We seek the biaxial strain in the (001) plane at which MgCd3S4 (Cmmm) attains a density of 5.29 g/cm³ to within 0.01 g/cm³, determining it through PBE calculations in GPAW 26.7.0. It should be kept in mind that the available settings are limited to -3.6, -2.4, -1.2 and 0 %.

A calculation at 0 % provides the starting value of 5.07 g/cm³. The result so far was too low, and since stretching a crystal usually lowers its density, the next run used −2.4 %, which gave 5.22 g/cm³. On a linear estimate the target lies at about −3.5 %, and at −3.6 %, the nearest setting available, one obtains 5.29 g/cm³. This lies within the tolerance, and the search ended there.